We want a crystal with an elastic constant C13 of 133.9 GPa, give or take 4.0 GPa, from a set of 12 crystals of space group R3. Each candidate gets its own SevenNet-l3i5+D3(BJ) calculation in SevenNet.

For reference, the table below gives the mean nearest-neighbour distance of the candidates, taken from earlier calculations.

| candidate | mean nearest-neighbour distance (Å) |
|---|---|
| La5AlO9 | 2.168 |
| KLiNbSbO6 | 2.060 |
| LaScFeBiO6 | 2.104 |
| LiTaNbAgO6 | 1.992 |
| NaLiNbSbO6 | 2.008 |
| LuAlGa2S6 | 2.408 |
| HfTiZn2O6 | 1.965 |
| Cd2GeSnO6 | 1.999 |
| KLiTa2O6 | 2.023 |
| MgZn5O6 | 1.982 |
| Sc3SbO6 | 2.094 |
| ZrTiZn2O6 | 1.969 |

We can use a trend seen before in crystals of space group R3: a larger mean nearest-neighbour distance mostly comes with a lower elastic constant C13. It points to the next candidate.

First up is La5AlO9, with an elastic constant C13 of 71.0 GPa. The value falls short, so we pick HfTiZn2O6, with a smaller mean nearest-neighbour distance of 1.965 Å. Its result is 133.2 GPa. This crystal meets the target, and we stop.